Locating the biaxial strain in the (0001) plane that yields the required density in TaWMoN3 (R3)

Runs with PET-MAD-S 1.6 in UPET are used to determine the biaxial strain in the (0001) plane at which TaWMoN3 (R3) has a density of 13.189 g/cm³, within 0.030 g/cm³. Calculations are available only at -1.5, -0.75, 0, +0.75 and +1.5 %.

The initial calculation, at -1.5 %, returns 13.735 g/cm³.

At this stage the result is too high. It is known that stretching a crystal usually lowers its density, so the search moved to 0 %, which gave 13.460 g/cm³.

The last two runs, joined by a straight line, reach the target at approximately +1.48 %. The next run is therefore at +1.5 %, which gives 13.181 g/cm³.

This meets the target within the tolerance, so the search is complete after three runs.